This search aims to identify, among 15 crystals of space group Ima2, one whose effective hole mass equals 0.530 mₑ within 0.090 mₑ. The effective hole mass of each candidate is computed individually with PBEsol in VASP. The following table gives, for each candidate, the minimum direct gap taken from earlier calculations.

```json
[
  {"candidate": "MgZn2GeO4", "minimum direct gap (eV)": 1.17},
  {"candidate": "GaBSeO2", "minimum direct gap (eV)": 1.64},
  {"candidate": "Na3AlSeC", "minimum direct gap (eV)": 0.93},
  {"candidate": "CO2", "minimum direct gap (eV)": 7.11},
  {"candidate": "HfSnN2", "minimum direct gap (eV)": 1.59},
  {"candidate": "GeSnN2", "minimum direct gap (eV)": 1.44},
  {"candidate": "TlHClF", "minimum direct gap (eV)": 2.70},
  {"candidate": "MgZnO2", "minimum direct gap (eV)": 1.74},
  {"candidate": "GaBP2", "minimum direct gap (eV)": 0.51},
  {"candidate": "TeSeO4", "minimum direct gap (eV)": 2.85},
  {"candidate": "MgZn2CdO4", "minimum direct gap (eV)": 0.88},
  {"candidate": "TiSnN2", "minimum direct gap (eV)": 1.11},
  {"candidate": "Al3InSbAs3", "minimum direct gap (eV)": 0.57},
  {"candidate": "Al3GaSbAs3", "minimum direct gap (eV)": 0.46},
  {"candidate": "In2Pb2O5", "minimum direct gap (eV)": 1.14}
]
```

Earlier results for crystals of space group Ima2 show that those with a larger minimum direct gap mostly have a larger effective hole mass. This guides the choice of candidates.

Beginning with MgZnO2, the calculation yields an effective hole mass of 0.790 mₑ.

As the value is too high, a candidate with a smaller minimum direct gap is selected, namely MgZn2GeO4, with 1.17 eV. Its result is 2.224 mₑ.

The result for MgZn2GeO4 moved away from the target, contrary to the rule of thumb, which shows that the minimum direct gap is not the only factor. The search continues. To bring the result down, a candidate with a smaller minimum direct gap is needed. The next calculation is for Al3GaSbAs3, with a minimum direct gap of 0.46 eV, and gives 0.182 mₑ.

The straight line defined by the two most recent results reaches the target at a minimum direct gap near 0.58 eV. Accordingly, Al3InSbAs3 is calculated next, its minimum direct gap of 0.57 eV being the closest among those left. The result is 0.197 mₑ.

The result lies below the target. Moving to a larger minimum direct gap, the next candidate is In2Pb2O5 (1.14 eV), which gives 1.169 mₑ.

A linear estimate through the last two points indicates a minimum direct gap of about 0.77 eV for the target. The remaining candidate nearest to this is MgZn2CdO4, at 0.88 eV, which gives 0.553 mₑ.

The target is met by MgZn2CdO4, with 0.553 mₑ, after six runs.